## Which of the crystals of space group C2/m has the wanted mean nearest-neighbour distance

The target is a mean nearest-neighbour distance of 1.665 Å, within 0.050 Å. There are 14 crystals of space group C2/m to choose from. Candidates are calculated one by one, using rVV10 in the unnamed code.

For each candidate, the mean atomic mass is known in advance. It is shown below.

| candidate | mean atomic mass (u) |
|---|---|
| Nb2O5 | 37.97 |
| GePb3Se4 | 126.26 |
| VCl2 | 40.61 |
| BiBr | 144.44 |
| AlBSb2 | 70.33 |
| BiCl | 122.22 |
| BiI | 167.94 |
| H4SeC9N2 | 13.69 |
| NbPt2S6 | 75.05 |
| TiGeTe6 | 110.76 |
| SbS2 | 61.96 |
| HfTeSe | 128.35 |
| B2AsN | 27.64 |
| Ga2Se5 | 76.33 |

Earlier results cover crystals of space group C2/m. In them, the mean nearest-neighbour distance is mostly larger where the mean atomic mass is higher. This helps decide which candidate to try. VCl2 is calculated first. The result is 2.484 Å. The value is too high. The next crystal, H4SeC9N2, has a lower mean atomic mass: 13.69 u. It gives 1.267 Å. A linear estimate points to a mean atomic mass of roughly 22.49 u. Of the remaining crystals, B2AsN is closest, with 27.64 u. The calculation gives 1.641 Å. This crystal meets the target of 1.665 Å. The search is complete.